## Finding the share of Te replaced by Se that gives WTe2 (single layer) a set band gap

Task: find the share of Te replaced by Se at which WTe2 (single layer) has a band gap of 1.32 eV ± 0.02 eV, using PBEsol in Quantum ESPRESSO 7.5. No setting other than 0, 37.5, 62.5, 87.5 and 100 % can be run.

The first run, at 100 %, gives 1.67 eV. Since the first run, at an extreme setting, came out too high, the search can only move in one direction. 87.5 % is next and yields 1.54 eV. A linear estimate based on the last two runs gives about 66 %. The closest setting available is 62.5 %, with 1.43 eV. From a straight line through the last two points, the target lies at about 38 %. At 37.5 %, the nearest available setting, the run gives 1.31 eV. The result is close enough to 1.32 eV, and the search ends here.